Which strain along [0001] under uniaxial stress gives YbPt5 (P6/mmm) a density of 17.650 g/cm³, within 0.010 g/cm³? Runs with r2SCAN in VASP 6.6.1 settle the question. Calculations are available only at the following settings: 0, +0.8, +1.6 and +2.4 %.

The search begins at 0 %, with a result of 17.734 g/cm³. It is known that stretching a crystal usually lowers its density. As the value is too high, the search moves to +1.6 % and obtains 17.619 g/cm³.

A straight line through the two latest runs gives about +1.17 %. Rounded to the nearest setting, +0.8 %, the run yields 17.679 g/cm³. The target of 17.650 g/cm³ falls between the results for +0.8 % and +1.6 %, which are neighbours among the available settings. Neither result is within the tolerance, so the search ends without a match. The nearest value, 17.679 g/cm³, comes from +0.8 %, and linear interpolation places the target at about +1.19 %.